## Finding the pressure that gives RbLiTa2O6 (R32) a chosen minimum direct gap

At which pressure does the minimum direct gap of RbLiTa2O6 (R32) reach 5.12 eV, within 0.01 eV? Calculations with PBE0@PBE in GPAW answer this. All structures had first been relaxed, using PBEsol. Calculations are available only at 0, 5, 10 and 20 GPa.

Starting at 5 GPa, the value is 4.95 eV. This is too low, and one run does not show which way to go, so a second run follows at 0 GPa. It gives 4.82 eV. A straight line through the last two runs reaches the target at about 11.5 GPa. The nearest available setting, 10 GPa, gives 5.03 eV. Since the last step fell short, the search moves on to 20 GPa, which gives 5.12 eV. This meets the target of 5.12 eV within the tolerance after four runs.